Among 13 crystals of four elements, we seek one with an electronic permittivity of 5.6 within 0.3. The calculations use PBEsol as implemented in the unnamed plane-wave code, one candidate at a time. For each candidate, the band gap is known from previous calculations. These values are shown below.

```
candidate     structure  band gap (eV)
Al3Ga2AsP4          R3m           1.27
B5SbAs3P            R3m           0.37
Mg4SiSnO8         F-43m           3.12
Cs2LiLaF6         Fm-3m           6.78
LiGaMo2O8           P-1           3.40
Mg2GeSnN4            Pc           1.78
BaBiAsO6           P312           1.74
Mg2Zn2CdTe5       I-4m2           1.34
AlAgSiTe4           I-4           0.92
LaYAl2O6            R32           4.51
Ba2CuAgO3            Cm           1.58
Cs4Sn4BrCl11         Pm           2.94
Ba2ZrSnO6         Fm-3m           4.16
```

Earlier results for crystals of four elements show that a larger band gap mostly goes with a lower electronic permittivity. This trend guides the choice of candidates.

Our first candidate, Cs4Sn4BrCl11, yields 3.8. The result undershoots. A smaller band gap should help, so we take Mg2GeSnN4 (1.78 eV). It returns 5.6. It matches 5.6 within the tolerance. The search ends after two runs.